## Matching a target band gap within crystals of space group C2

We screen 10 crystals of space group C2 for a band gap of 0.53 eV, allowing 0.10 eV, with sequential rSCAN calculations in VASP.

The candidates and their known mean atomic mass are as follows.

```
candidate,mean atomic mass (u)
ZrSi3Ge2N8,30.9
Si2SnO6,30.1
TaNb3N4,64.5
SiO2,20.0
Ge2SnO6,40.0
HfSi3Ge2N8,37.1
Hf2SnO6,63.5
Ta3NbN4,86.5
SnSiO4,35.1
Si3Ge2SnN8,32.9
```

The choice of candidates follows a trend seen in earlier results for crystals of space group C2. In these, a higher mean atomic mass usually comes with a smaller band gap.

The first candidate is SnSiO4, whose band gap comes out at 3.21 eV. To bring the value down, we move to TaNb3N4, which has a higher mean atomic mass (64.5 u). Its result is 0.52 eV. This crystal is therefore the one we look for, and the search ends.